Finding a crystal with a target maximum zone-centre phonon frequency without LO shift among crystals of three elements

Candidate by candidate, PET-OMAD-S calculations in UPET 0.3.1 test 12 crystals of three elements for a maximum zone-centre phonon frequency without LO shift within 30.00 cm⁻¹ of 194.13 cm⁻¹. The mean atomic mass of every candidate is already known, as the table below lists.

| candidate | structure | mean atomic mass (u) |
|---|---|---|
| In2AuSn2 | I4mm | 132.81 |
| ReWO6 | P4/mbm | 58.26 |
| YGaSn | P-62m | 92.45 |
| Cd3HgTe4 | P-4m2 | 131.03 |
| Si9GeC2 | Cm | 29.12 |
| Al7As3P4 | Cm | 38.40 |
| Al2CuAg | Cm | 56.34 |
| Zr3Mo3Si2 | R32 | 77.21 |
| Sc4AlN5 | C2/m | 27.68 |
| Al2Cu5Ag | R-3m | 59.95 |
| CrMoO6 | P4/mmm | 30.49 |
| In8AsP7 | Cm | 75.64 |

For crystals of three elements, earlier results link the two properties in opposite directions: where the mean atomic mass is higher, the maximum zone-centre phonon frequency without LO shift is mostly lower. That pattern steers the search.

For In8AsP7, the first candidate, the calculation returns 435.10 cm⁻¹.

That is too high, so we pick a crystal with a higher mean atomic mass: YGaSn, with 92.45 u. It gives 185.49 cm⁻¹.

This crystal fits the target, and the search finishes after two runs.